For Si5GeC4 (R3m), the pressure is sought at which the lattice parameter c equals 45.144 Å within a tolerance of 0.090 Å. The calculations are done with PET-OMat-S in UPET. Calculations can be carried out only at the following settings: 0, 2.5, 5 and 7.5 GPa.

At 0 GPa, the first calculation yields 46.898 Å.

The result so far is too high, and since pressure usually shortens the lattice parameters, the setting 5 GPa is the appropriate next step. It gives 45.728 Å.

The straight line through the two most recent results meets the target at roughly 7.5 GPa. At 7.5 GPa, the nearest setting available, the result is 45.121 Å.

This is within the tolerance, and the search ends here.